### Searching crystals that contain strontium for a target formation energy

Among 12 crystals that contain strontium, we look for a formation energy of -2.7849 eV/atom, within 0.1000 eV/atom. One candidate at a time, PBE calculations in GPAW give the formation energy. For each candidate we already know the mean atomic mass, as listed below.

| candidate | structure | mean atomic mass (u) |
|---|---|---|
| Sr2ZrTiO6 | Fm-3m | 41.0 |
| SrFeSe2N | P4/mmm | 63.1 |
| SrAl2Ga2 | P-3m1 | 56.2 |
| SrCaWMoO8 | I-4 | 44.6 |
| Sr3Zr2HfO9 | P-3m1 | 51.2 |
| SrCoSeO2 | P4/mmm | 51.5 |
| BaSrAlGa7 | Cm | 74.0 |
| SrCaO2 | R-3m | 39.9 |
| SrZrTiPbO6 | Pmm2 | 53.0 |
| SrZrO3 | P4mm | 45.4 |
| Ba3Sr3Pb2SO | I-42m | 113.7 |
| SrAgAsS3 | Cc | 61.1 |

Earlier results for crystals that contain strontium suggest a rule of thumb. If the mean atomic mass is higher, the formation energy is mostly higher as well, and this steers the search.

The first candidate is BaSrAlGa7, and its formation energy comes out as -0.4059 eV/atom. Since the value is too high, we try SrCaO2, which has a lower mean atomic mass (39.9 u). It gives -2.7888 eV/atom. This crystal matches the target of -2.7849 eV/atom, and the search ends.